**The minimum direct gap of crystals that contain gallium and the search for a match**

Can one of 13 crystals that contain gallium reach a minimum direct gap of 2.6 eV? A match within 0.1 eV counts. We test candidates one after another with PBE, run in ABINIT 10.8.3.

The table below gives the mean atomic mass of each candidate, which is known in advance.

| candidate | structure | mean atomic mass (u) |
|---|---|---|
| Al2Ga2Sb3As | Cm | 79.2 |
| VGaO4 | Cmmm | 30.8 |
| Mg2Ga2O5 | P2_1/m | 29.8 |
| AlGaBN3 | P3m1 | 24.9 |
| GaIn3P4 | R3m | 67.3 |
| Al5GaN6 | P31m | 24.1 |
| GaAs | zinc blende | 72.3 |
| Cs2Ga2SO3 | R-3m | 60.7 |
| Ga5InN6 | P2/m | 45.6 |
| YGa2N3 | Immm | 45.1 |
| Al2GaInN4 | I-42m | 36.8 |
| AlGaIn2As2P2 | Pm | 67.3 |
| Al2GaN3 | P3m1 | 27.6 |

For crystals that contain gallium, earlier results point one way. When the mean atomic mass is higher, the minimum direct gap is mostly smaller. That helps decide which candidate to try.

1. We start with Al2Ga2Sb3As. The result is 0.2 eV.
2. The result is below the target. We turn to a crystal with a lower mean atomic mass: Al2GaInN4, at 36.8 u. Its result is 1.8 eV.
3. That falls short. Next is Al5GaN6, whose mean atomic mass is lower at 24.1 u. The calculation yields 3.6 eV.
4. A linear estimate puts the ideal mean atomic mass at about 31.2 u. Among those left, VGaO4 is nearest with 30.8 u. It gives 0.5 eV.
5. A linear estimate points to a mean atomic mass near 26.3 u. The nearest remaining candidate is Al2GaN3, with 27.6 u. Its result is 2.8 eV.
6. The result is above the target. We turn to a crystal with a higher mean atomic mass: Mg2Ga2O5, at 29.8 u. Its result is 2.6 eV.

That matches the target of 2.6 eV. The search ends here, after six runs.